**Tuning the in-plane stress of TbTe (rock salt) by biaxial strain in the (110) plane**

This section describes a search for the biaxial strain in the (110) plane that brings the in-plane stress of TbTe (rock salt) to 1.769 GPa, with a tolerance of 0.200 GPa. All runs use PBEsol in VASP 6.6.1. Runs are restricted to the settings -2, -1, +1 and +2 %.

The initial setting is -1 %, for which the calculation gives -0.781 GPa. The value obtained so far is too low. Since more stretching needs more tensile stress, the next run is made with +1 %, which gives 0.807 GPa.

A straight line through the last two runs reaches the target at about +2.2 %. The nearest available setting, +2 %, is used next and gives 1.765 GPa. With this result inside the tolerance, the search is complete after three runs.